The task is to find, among 9 films that contain cadmium, one with an ionisation energy of 6.1 eV, give or take 0.1 eV. Each candidate is calculated in turn with r2SCAN+D3(BJ) in VASP 6.6.1. The crystal structures were relaxed beforehand with PBEsol. The following table shows the band gap of each candidate. These values come from earlier calculations.

| candidate | crystal structure | film | band gap (eV) |
|---|---|---|---|
| Cd4SbPCl2(11-20) | – | 9 Å, Sb at the surface | 1.1 |
| CdO(11-20) | wurtzite | 7.3 Å | 1.0 |
| Be2Cd3TeS4(100) | I-4m2 | 5.8 Å | 0.2 |
| Cd4BiPCl2(11-20) | – | 9 Å, Bi at the surface | 1.0 |
| CdHgTeS(11-20) | P3m1 | 6.6 Å | 1.7 |
| Cd2HgSeS2(11-20) | P3m1 | 8.4 Å | 1.6 |
| Mg2ZnCdO4(001) | – | 12 Å, Cd at the surface | 0.8 |
| Cd4AsPCl2(11-20) | – | 9 Å, As at the surface | 1.2 |
| CdCN2(110) | I-42d | 10.3 Å | 2.5 |

Earlier results for films that contain cadmium show a pattern. Those with a larger band gap mostly have a higher ionisation energy. That helps steer the search.

Starting with Cd4AsPCl2(11-20), we get 5.4 eV.

That is too low, so the next candidate should have a larger band gap. The choice is CdHgTeS(11-20), whose band gap is 1.7 eV. It gives 5.8 eV.

The result falls short. We turn to a crystal with a larger band gap: CdCN2(110), at 2.5 eV. Its result is 6.1 eV.

The result falls within the tolerance. This is the crystal the search set out to find.